Goal: find which of 9 crystals of four elements has an effective hole mass of 0.177 mₑ, within 0.030 mₑ. We calculate the effective hole mass one candidate at a time with LDA in GPAW 26.7.0 with local orbitals. Before these calculations, another method, PBE+D3(BJ), relaxes the crystal structures.

The table lists the band gap of every candidate, taken from earlier calculations.

```
candidate,structure,band gap (eV)
Al4Te2SeS,Cm,0.713
BiAsTeSe2,R3m,0.375
YPbPI2,P-6m2,0.553
W3MoSe2S6,Cm,0.759
Ga4Te2SeS,Cm,0.429
ZrHfSn2S8,P3m1,0.750
LiSbBr2F2,Pmn2_1,2.633
WMoSe2S2,P-6m2,0.772
WMoTeS3,P3m1,0.420
```

Within crystals of four elements, earlier results show that a larger band gap mostly means a larger effective hole mass. The search relies on this rule for these crystals only. WMoSe2S2 goes first, with an effective hole mass of 0.737 mₑ. Since the value is too high, we try BiAsTeSe2, which has a smaller band gap (0.375 eV). Result: 0.163 mₑ. This crystal fits 0.177 mₑ, so the search closes after two runs.